The minimum direct gap of Al3Ga5As8 (Cm) is to be brought to 1.135 eV, within 0.020 eV, by choosing the pressure. Calculations use LDA in CP2K. Only the settings 0, 2, 4 and 8 GPa are available for calculation.

A first calculation at 0 GPa gives 0.812 eV. At the starting setting, which lies at one end of the range, the value came out too low. All remaining candidates lie on one side of this setting. Of these, 2 GPa was run next. Its result is 0.939 eV. A linear estimate from the last two runs places the target near 5.1 GPa. The run at 4 GPa, the nearest available setting, gives 1.026 eV. From a straight line through the last two results, the target lies at about 6.5 GPa. The next run is at 8 GPa and gives 1.140 eV. This result matches the target of 1.135 eV within the tolerance. The search ends here, after four runs.